## Search over biaxial strain in the (001) plane for a wanted density of TiWN (Cm)

Here the biaxial strain in the (001) plane is varied until the calculated density of TiWN (Cm) lies within 0.01 g/cm³ of 11.44 g/cm³. All runs use r2SCAN in VASP 6.6.1. The available settings are -2.25, -1.5, -0.75 and 0 %, and runs at any other setting are not possible.

The initial run is made at 0 % and returns 11.26 g/cm³. The value obtained so far is too low. Because stretching a crystal usually lowers its density, the search moves to −0.75 %, which gives 11.35 g/cm³.

Drawing a straight line through the two most recent results puts the target near −1.50 %, so the next run uses the closest available setting, −1.5 %, and obtains 11.45 g/cm³. With this, the target of 11.44 g/cm³ is met within the tolerance, and no further runs are needed.